## The biaxial strain in the (100) plane at which Pt4SiGe3 (Pm) reaches a target density

This section records a search for the biaxial strain in the (100) plane that brings the density of Pt4SiGe3 (Pm) to 13.368 g/cm³, with a tolerance of 0.010 g/cm³. All runs use PBEsol in VASP 6.6.1. Calculations are available only at the following settings: -1, -0.5, 0, +0.5 and +1 %.

A first calculation at 0 % gives 13.435 g/cm³. It is known that stretching a crystal usually lowers its density. With the current value too high, the next run therefore uses +1 % and returns 13.309 g/cm³. The last two runs, joined by a straight line, point to about +0.53 %. The nearest setting that can be used is +0.5 %, giving 13.373 g/cm³. This is within the tolerance, and the search ends after three runs.